**Finding the biaxial strain in the (0001) plane that gives InCuTe2 (R3m) the wanted strain normal to the plane**

At which biaxial strain in the (0001) plane does the strain normal to the plane of InCuTe2 (R3m) reach 1.1 %, within 0.1 %? To answer this, we ran PET-OMAD-S calculations in UPET. The available runs cover -1.6, -0.8, +0.8 and +1.6 %, and nothing in between or beyond.

At +0.8 %, the first result is −0.5 %.
The value so far is too low. Since a crystal that is stretched in a plane usually gets thinner across it, the next setting to try is −1.6 %, which gives 1.1 %.
This lands within the tolerance around the target of 1.1 %, so no further runs are needed.